### Among crystals of space group I-42d, a crystal with the wanted volume per atom

Goal: find, among 10 crystals of space group I-42d, a crystal whose volume per atom is 13.7 Å³ give or take 0.8 Å³. Method: PET-MAD-S 1.6, code: UPET, one crystal per run. The table below lists the mean atomic mass of each candidate, which is already known.

```
candidate  mean atomic mass (u)
AgInTe2                  119.47
AlAuTe2                  119.79
CuBS2                     34.62
GaAuTe2                  130.47
SnPb3                    185.08
SiC2N4                    15.45
GeSn2N4                   52.30
InAuTe2                  141.75
Ga2GeTe                   84.92
MgSiAs2                   50.56
```

Among crystals of space group I-42d, a higher mean atomic mass mostly goes with a larger volume per atom, according to earlier results. This tells us where to look first.

We start with InAuTe2, which gives 33.3 Å³.

That is too high, so next we take a crystal with a lower mean atomic mass: CuBS2, whose mean atomic mass is 34.62 u. It gives 14.1 Å³.

This is close enough to the target of 13.7 Å³, and the search ends with this crystal after two runs.